**Screening crystals that contain zirconium for a specified transverse speed of sound**

Which of these 10 crystals that contain zirconium reaches a transverse speed of sound of 2.4 km/s, within 0.1 km/s? Candidates are calculated singly with PBEsol in the unnamed plane-wave code. For each candidate, the mean atomic mass is given:

| candidate | structure | mean atomic mass (u) |
|---|---|---|
| ZrTaSi2 | R-3m | 82.1 |
| ZrTiSnPbO6 | R3m | 56.1 |
| BaZr2SnO6 | Pmm2 | 53.4 |
| Zr2Si3GeO12 | P2 | 29.5 |
| ZrHfN | Pmn2_1 | 94.6 |
| ZrHfSn | P-62m | 129.5 |
| Zr3Ge3N8 | R-3m | 43.1 |
| MgZrAl2O6 | P4/mmm | 26.5 |
| ZrHfGe2O8 | I-4 | 45.2 |
| Mg2ZrO4 | I-42d | 29.1 |

Guide: in earlier results for crystals that contain zirconium, the transverse speed of sound is mostly lower where the mean atomic mass is higher.

We start with ZrHfGe2O8: 3.6 km/s.

The result is above the target, so we move to a higher mean atomic mass and take ZrTaSi2, at 82.1 u. Result: 2.8 km/s.

A straight line through the last two results puts the target at a mean atomic mass of about 100.5 u. Of the crystals left, ZrHfN comes nearest (94.6 u), and it gives 3.1 km/s.

With ZrHfN, the result departs from the target despite the rule of thumb. Mean atomic mass is therefore not everything, and we proceed. To bring the value down, we choose a higher mean atomic mass. ZrHfSn has 129.5 u and gives 2.4 km/s.

This crystal meets the tolerance and ends the search.